At which biaxial strain in the (001) plane does the band gap of LiCl (rock salt) reach 9.176 eV, within 0.010 eV? This is determined by calculations with G0W0@PBE in ABINIT 10.8.3. Relaxation of the crystal structures had been carried out with r2SCAN in advance. No settings other than -2, -1, 0, +1 and +2 % were considered in the calculations.

The value obtained in the first run, at 0 %, is 9.113 eV.
This is too low, and the direction cannot be told from one run, so a second run is made at -1 %, giving 9.137 eV.
A straight line through the last two runs reaches the target at about -2.6 %. The nearest available setting is -2 %, which gives 9.182 eV.
The target 9.176 eV is thereby reached within the tolerance, and no further runs were made.